Among 10 crystals of space group Pmm2, the aim is to find one whose volume per atom is 39.525 Å³, within 0.900 Å³. Each candidate is calculated in turn with MACE-MPA-0 using MACE. Below, each candidate is listed with its mean atomic mass, which is known beforehand.

| candidate | mean atomic mass (u) |
|---|---|
| Mn4TeSe3 | 73.03 |
| NbSnPb2O6 | 72.20 |
| MgZnHg2Te4 | 125.16 |
| TiSi2Ge4SnO16 | 32.05 |
| BaZnAsI | 101.13 |
| GaIn3As3P | 83.74 |
| RuSnPb2O6 | 73.02 |
| SrHgPCl | 88.66 |
| TaNb2Co8Ni | 74.74 |
| KNaTaNbO6 | 43.19 |

Earlier results for crystals of space group Pmm2 show that those with a higher mean atomic mass mostly have a larger volume per atom. This guides the choice of the next candidate.

First, TiSi2Ge4SnO16 is calculated. Its volume per atom is 9.728 Å³. To bring the value up, a crystal with a higher mean atomic mass is chosen: BaZnAsI, at 101.13 u. It gives 40.053 Å³. Since the value is within the tolerance, this crystal is the answer, and no further crystals need to be checked.